### Candidates from crystals of space group Pmmm with a required mean nearest-neighbour distance

Among 15 crystals of space group Pmmm, one with a mean nearest-neighbour distance of 2.7461 Å (tolerance 0.0400 Å) is sought. Candidates are calculated one after the other with PBEsol in the unnamed plane-wave code. The following table lists the candidates together with their known mean atomic mass.

```
candidate     mean atomic mass (u)
TiTaSi2                         71
TiTaAl2                         71
Mg2ZnCuO4                       30
Y3Sc4AlN8                       37
Ni5Cu4Pd3Sn4                    84
Nb3AgPtW3                      142
Y3Sc4InN8                       42
SrCaSbI                         94
HfNbVMoO8                       46
Hf2TaNbC4                       85
Y3Sc4GaN8                       39
Ag3AuPd3Sb                     120
Pb4Se3S                        137
AlFeNiIr                        83
NaAgCl2                         50
```

In earlier results for crystals of space group Pmmm, crystals with a higher mean atomic mass were mostly found to have a larger mean nearest-neighbour distance. This is taken into account when selecting the next candidate.

The search begins with Y3Sc4InN8. Its calculated mean nearest-neighbour distance is 2.3137 Å.

Since the value is too low, the next candidate is Hf2TaNbC4, with a higher mean atomic mass of 85 u. Its result is 2.2125 Å.

The step to Hf2TaNbC4 increased the distance to the target. Clearly the mean atomic mass does not account for everything, so we continue. Since the value is too low, the next candidate is Nb3AgPtW3, with a higher mean atomic mass of 142 u. Its result is 2.7600 Å.

The search ends with Nb3AgPtW3, whose result of 2.7600 Å meets the target after three runs.